This record asks which of 11 crystals that contain niobium has a density of states near the Fermi level of 0.52 states/eV per atom, to within 0.01 states/eV per atom. The density of states near the Fermi level is calculated for one candidate at a time with PBE+D3(BJ) in the unnamed plane-wave code. For each candidate, the mean nearest-neighbour distance is already known from earlier calculations and is given here.

| candidate | structure | mean nearest-neighbour distance (Å) |
|---|---|---|
| YNbTe2Se2 | P-6m2 | 2.8116 |
| NbReSe2S2 | P-6m2 | 2.4888 |
| NbWSe4 | P-6m2 | 2.5633 |
| NbSn2SeS5 | P3m1 | 2.5600 |
| NbTe2 | P6_3/mmc | 2.7854 |
| NbWTe4 | Cm | 2.7316 |
| NbMoTe2Se2 | P-6m2 | 2.6666 |
| NbVSe2S2 | P3m1 | 2.4504 |
| NbWSe4 | Cm | 2.5451 |
| NbPtTe4 | P2/m | 2.7344 |
| NbWS4 | Cm | 2.4178 |

Earlier results for crystals that contain niobium show that those with a larger mean nearest-neighbour distance mostly have a higher density of states near the Fermi level, and this guided the choice of candidates.

1. First candidate: NbSn2SeS5, 0.29 states/eV per atom.
2. With the result too low, the next choice is NbWTe4, which has a larger mean nearest-neighbour distance (2.7316 Å). The calculation gives 0.52 states/eV per atom.

This crystal meets the target within the tolerance, and the search finished after two runs.